**Biaxial strain in the (0001) plane as a means of setting the mean nearest-neighbour distance of ZnS (P6_3mc)**

This page records a search for the biaxial strain in the (0001) plane that brings the mean nearest-neighbour distance of ZnS (P6_3mc) to 2.3244 Å (tolerance 0.0005 Å), using PBEsol as implemented in GPAW 26.7.0. Only the following settings can be computed: 0, +1.5, +3 and +4.5 %.

The search begins at 0 %, where the result is 2.3185 Å.

The result up to this point is too low. Given that stretching a crystal usually moves its atoms apart, the setting +1.5 % is taken next, and it gives 2.3241 Å. The tolerance is satisfied with this run, which concludes the search after two runs.